Using UPET and PET-OMAD-S+D3(BJ), the minimum optical phonon frequency is calculated for candidates from a set of 8 crystals of space group R3, one at a time, until a value within 3.00 cm⁻¹ of 108.55 cm⁻¹ is found. Table: mean nearest-neighbour distance of each candidate, taken from earlier calculations.

```
candidate,mean nearest-neighbour distance (Å)
YScCl6,2.486
Ru4Si3Ge,2.385
AlGa5As4P2,2.373
Li2BiAsO6,1.924
Li2NbBiO6,1.999
Li2BiPO6,1.821
Li2BiSbO6,2.021
Li2VBiO6,1.903
```

The choice is guided by earlier results for crystals of space group R3: in these, the minimum optical phonon frequency is mostly lower where the mean nearest-neighbour distance is larger.

The first candidate is AlGa5As4P2. Its minimum optical phonon frequency is 55.12 cm⁻¹. The value is too low. Li2BiAsO6, with its smaller mean nearest-neighbour distance of 1.924 Å, is calculated next and yields 118.78 cm⁻¹. Assuming a linear relation between the last two points gives 1.996 Å. The remaining candidate closest to this in mean nearest-neighbour distance is Li2NbBiO6 (1.999 Å). Its value is 132.33 cm⁻¹. The result for Li2NbBiO6 moved away from the target, contrary to the rule of thumb. Mean nearest-neighbour distance therefore does not determine the outcome alone. The search continues. To lower the result, Li2BiSbO6 is chosen, whose mean nearest-neighbour distance is larger (2.021 Å). Its value is 109.80 cm⁻¹. The search is complete: the crystal sought has been identified after four runs.